Among 12 crystals of space group Pmm2, the aim is to find one whose density equals 12.165 g/cm³ to within 0.300 g/cm³. Candidates are calculated one after another with PBEsol in VASP. The mean atomic mass of each candidate is already known and is listed below.

```
candidate	mean atomic mass (u)
Sr2ScNbO6	40.9
In3Ni3Sn2	94.7
NaScHf2O6	52.1
ZrHfMo2Si4	71.7
Ga2Sb2P3Cl3	58.2
Cu3AsP	59.3
NbGeSnC	74.1
TiTa2NbSi4	76.9
NiPtW2	155.4
Zr2HfNbSe8	90.5
AlGa5As6	68.8
Cd2AgAu	132.4
```

Within crystals of space group Pmm2, earlier results link a higher mean atomic mass to a higher density in most cases. The candidates are chosen accordingly.

First, Cu3AsP is calculated, giving a density of 6.247 g/cm³.

To raise the value, the next candidate is In3Ni3Sn2, with a higher mean atomic mass of 94.7 u. Its result is 7.996 g/cm³.

This result is too low, so the next candidate has a higher mean atomic mass: Cd2AgAu, with 132.4 u. It gives 12.076 g/cm³.

This crystal matches the target 12.165 g/cm³, so the search stops here after three runs.